We look for the biaxial strain in the (010) plane at which the mean nearest-neighbour distance of Ga2O3 (C2/m) reaches 1.880 Å within 0.001 Å, and answer this with PET-OMat-S calculations in UPET 0.3.1. Only the settings -3, -2, -1 and 0 % are open to calculation.

A first calculation at 0 % gives 1.889 Å. The current result is too high. It is known that stretching a crystal usually moves its atoms apart. The search accordingly steps to -2 %, where the value becomes 1.870 Å.

A straight line through the two latest results crosses the target near -0.9 %. We therefore calculate at -1 %, the nearest setting, and get 1.880 Å. This lies within the tolerance of the target, so the search ends.